We searched for the shear strain between [001] and [100] that brought the Fermi velocity of Ti2SiGe (Pmmm) to 3.622 ×10⁵ m/s, to within 0.005 ×10⁵ m/s, using PBEsol calculations in GPAW. Only a fixed set of settings was available for the simulations: 0, +1.5, +3 and +4.5 %.

The first run, at +3 %, gave 3.666 ×10⁵ m/s. Too high, and with only one point the direction was unknown. A second run at +4.5 % gave 3.621 ×10⁵ m/s. This matched 3.622 ×10⁵ m/s closely enough, and the search was complete.